Search over pressure for a target lattice parameter a in TaVS5 (Pm)

Task: find the pressure at which the lattice parameter a of TaVS5 (Pm) reaches 4.52 Å, within 0.01 Å. Calculations use PBEsol in GPAW. The search is confined to 0, 1.5, 3 and 6 GPa, since runs are possible at these settings only.

Run 1 at 0 GPa: 4.60 Å. The result so far is too high, and pressure usually shortens the lattice parameters. On that basis the search continues with 3 GPa, which returns 4.55 Å. Fitting a straight line to the last two results puts the target near 4.8 GPa. A run at 6 GPa, the nearest available setting, yields 4.52 Å. This agrees with the target within tolerance, which ends the search.